For Al2Cu (I4/mcm), the pressure was sought at which the density equalled 4.596 g/cm³ to within 0.020 g/cm³. The density was calculated with PET-MAD-S 1.6 using UPET. Runs were possible only at the following settings: 0, 3, 6 and 9 GPa.

Starting at 0 GPa, the calculation gave a value of 4.490 g/cm³. The current value was too low, and because pressure raises the density, the search turned to the side this implied. At 3 GPa the result was 4.609 g/cm³. The value was within the tolerance, so the search concluded after two runs. Exactly 4.596 g/cm³ would be reached, by interpolation between the runs, at about 2.67 GPa.